Our task concerns Li2TaNbO6 (R-3). We look for the strain along [11-20] under uniaxial stress at which its mean nearest-neighbour distance is 1.970 Å, within 0.003 Å. The calculations use PET-MAD-S 1.6 and run in UPET. Keep in mind that only a few settings are available. They are -3, -1.5, 0, +1.5 and +3 %.

We begin at 0 %. The first run gives 1.976 Å. The current value is too high. Here the physics helps, since stretching a crystal usually moves its atoms apart. The next setting is therefore -3 %. It gives 1.946 Å. The results at -3 % and 0 % bracket the target. We choose -1.5 %, a setting between the two. The result is 1.960 Å. We are left with two neighbouring settings, -1.5 % and 0 %. Their results enclose the target, 1.970 Å. Still, neither is close enough. The best we have is 0 %, which gives 1.976 Å. A linear estimate puts the target at about -0.6 %.